**Matching a wanted Young's modulus among crystals of space group Pmma**

The question is which of 8 crystals of space group Pmma has a Young's modulus of 271.1 GPa, within 10.0 GPa. The Young's modulus is calculated with r2SCAN in VASP, for one candidate at a time. For each candidate, the volume per atom is already known from earlier calculations. The following table gives these values.

| candidate | volume per atom (Å³) |
|---|---|
| NbPt | 16.215 |
| SiGe | 21.405 |
| OsRe | 14.339 |
| GeSn | 28.854 |
| MgCd | 20.829 |
| PtW | 15.307 |
| TaPt | 16.235 |
| ScTi | 20.682 |

For crystals of space group Pmma, a larger volume per atom mostly goes with a lower Young's modulus. The search uses this as a guide. First, OsRe is calculated. The result is 621.0 GPa. Since this is too high, SiGe is chosen next. Its volume per atom, 21.405 Å³, is larger. It gives 151.9 GPa. On a straight line through the last two points, the target lies at a volume per atom of about 19.610 Å³. ScTi, with 20.682 Å³, is nearest among those left. Its result is 92.4 GPa. The result for ScTi goes the wrong way. The volume per atom is therefore not the only factor. The search continues. Since the value is too low, the next candidate should have a smaller volume per atom. We chose TaPt, with 16.235 Å³, and found 275.0 GPa. So this crystal meets the target of 271.1 GPa. The search stops.